### Screening crystals of four elements for a target transverse speed of sound

We search 11 crystals of four elements for one with a transverse speed of sound of 1.950 km/s to within 0.090 km/s, computing each candidate in turn with PET-MAD-S 1.6 in UPET. The candidates and their volume per atom, as obtained in earlier calculations, are:

```
candidate    structure  volume per atom (Å³)
YScAl4N6            Pm                 10.50
Zn2Ga3InTe8         C2                 31.45
Cd3HgTe2S2        P3m1                 30.15
TaNb3Sb2As2         Cm                 19.38
Al7Ga2As6P3         Cm                 22.06
ZnCd3SeS3           Pm                 24.64
Si4GeSnC2           Pm                 16.19
Sr3CaHg2Sn2      P-4m2                 30.96
YGa2InN4          P2/m                 11.43
Al2In4Sb5P        P3m1                 31.45
ZrTi2TaSi8        Amm2                 14.85
```

Guided by earlier results for crystals of four elements, in which the transverse speed of sound is mostly lower where the volume per atom is larger, the search proceeds accordingly. For TaNb3Sb2As2, the first candidate, the transverse speed of sound comes out as 2.891 km/s. The value is too high. Next comes Cd3HgTe2S2, with a larger volume per atom of 30.15 Å³, giving 1.377 km/s. From a straight line through the latest two points, the target corresponds to a volume per atom of about 26.07 Å³. We calculate ZnCd3SeS3 (24.64 Å³), the closest match, and obtain 1.922 km/s. This crystal meets the target of 1.950 km/s within the tolerance, so the search stops here.